Calculations with PBEsol in VASP are used to find the strain along [11-20] under uniaxial stress for which ScGaO3 (R-3) attains a transverse strain of 0.428 %, to within 0.060 %. The settings considered here are restricted to -1.5, -0.75, +0.75 and +1.5 %.

At -1.5 %, a value of 0.550 % is obtained. It is known that a crystal that is stretched in one direction usually shrinks across it. With the current value too high, the calculation was therefore repeated at -0.75 %, which yielded 0.272 %. Between the neighbouring settings -1.5 % and -0.75 %, the computed values pass the target of 0.428 %, but neither is within the tolerance. The smallest deviation is found for -1.5 %, at 0.550 %. Interpolating linearly between the two gives an estimate of about -1.17 % for the target.